Search among crystals that contain aluminium for a crystal with a set density

Among 12 crystals that contain aluminium, a crystal with a density of 5.4 g/cm³, within 0.2 g/cm³, is sought. Candidates are calculated one after the other with AM05 in VASP.

The mean atomic mass of each candidate is already known and is listed below.

| candidate | mean atomic mass (u) |
|---|---|
| Al6CoRh2Ru3 (Cmmm) | 61 |
| ScAlIn2N4 (Cm) | 45 |
| YV2AlO8 (I-4) | 29 |
| AlN (wurtzite) | 20 |
| Ti2AlN (P6_3/mmc) | 34 |
| Al2O3 (R-3c) | 20 |
| Al3Co2Ru (P4/mmm) | 50 |
| LiAlO2 (I-42d) | 16 |
| Sc3Al2N5 (R-3m) | 26 |
| Al3Ag (Cmmm) | 47 |
| AlCu2W (P4/mmm) | 84 |
| AlNiRuMo (P4mm) | 71 |

Earlier results for crystals that contain aluminium show that those with a higher mean atomic mass mostly have a higher density. This trend is used to guide the choice of candidates.

1. A first calculation was made for Al2O3, giving 4.0 g/cm³.
2. To bring the result up, a candidate with a higher mean atomic mass is needed. The next calculation is for YV2AlO8, with a mean atomic mass of 29 u, and gives 4.6 g/cm³.
3. From a straight line through the last two points, the target is expected at a mean atomic mass of about 41 u. The run was made for ScAlIn2N4, whose mean atomic mass of 45 u is closest, giving 5.4 g/cm³.

The result matches the target, 5.4 g/cm³, and this crystal is accepted. The search is completed after three runs.